## Selecting among crystals of three elements by their mean nearest-neighbour distance

The aim is to find, among 14 crystals of three elements, a crystal whose mean nearest-neighbour distance is 1.9757 Å to within 0.0200 Å. Candidates were calculated one after another using PBEsol in VASP.

Each candidate is listed below together with its known mean atomic mass.

| candidate | mean atomic mass (u) |
|---|---|
| GaInO3 (R3c) | 46.5 |
| CaHgF4 (P4/nmm) | 52.8 |
| Co3NiGe4 (R3) | 65.8 |
| Nb3W2Si3 (P6_3/mcm) | 91.3 |
| W2SiC (P-6m2) | 101.9 |
| CrNiSe2 (P-3m1) | 67.2 |
| Co4Ni2Ru (Cm) | 64.9 |
| Ga2CoO4 (spinel) | 37.5 |
| MnCr3Se4 (P2/m) | 65.9 |
| ScNiAs (half-Heusler) | 59.5 |
| CuAuBr2 (R-3m) | 105.1 |
| TiMoSi4 (P2_1/m) | 42.7 |
| Si3Ge4Pb (P3m1) | 72.7 |
| Fe3CoPt (P4mm) | 84.3 |

Within crystals of three elements, the mean atomic mass and the mean nearest-neighbour distance have mostly risen together in earlier results, those with a higher mean atomic mass having a larger mean nearest-neighbour distance. The next candidate is chosen accordingly.

1. For Co3NiGe4, the first candidate, the calculated mean nearest-neighbour distance is 2.3696 Å.
2. The value lies above the target. Ga2CoO4, whose mean atomic mass is lower at 37.5 u, is therefore calculated next and gives 1.9708 Å.

This crystal meets the target within the tolerance and is the one sought.